### Finding the thickness of a film with (110) faces that gives GaAs (zinc blende) a desired ionisation energy

Using SIESTA 5.4.2 with revPBE+D3, we looked for the thickness of a film with (110) faces at which GaAs (zinc blende) attains an ionisation energy of 4.74 eV, accepting results within 0.01 eV. All structures were taken from an earlier relaxation with PBE. Runs are available at 4.1, 8.2, 12.2 and 16.3 Å and at no other settings.

Beginning at 16.3 Å, we find 4.72 eV.

Because the first run was already at a limit of the range and came out too low, the remaining choices all fall on one side. 12.2 Å was next in line and produced 4.74 eV. This is within the tolerance of the target value, so the search ends here after two runs.